Calculations with PBE+D3(BJ), run in CP2K 2026.2, are used to find the biaxial strain in the (0001) plane that gives AlGaSbAs (R3m) a density of 4.79 g/cm³ within 0.01 g/cm³. Only the settings -2, -1, 0, +1 and +2 % are available for runs.

Starting at 0 %, the result is 4.65 g/cm³. It is known that stretching a crystal usually lowers its density. With the current value too low, this points to -1 % as the next setting, which gives 4.72 g/cm³.

From a straight line through the last two points, about -2.0 % is expected to meet the target. The nearest setting is -2 %, and it gives 4.79 g/cm³. The result lies within the tolerance of the target value, so the search is complete after three runs.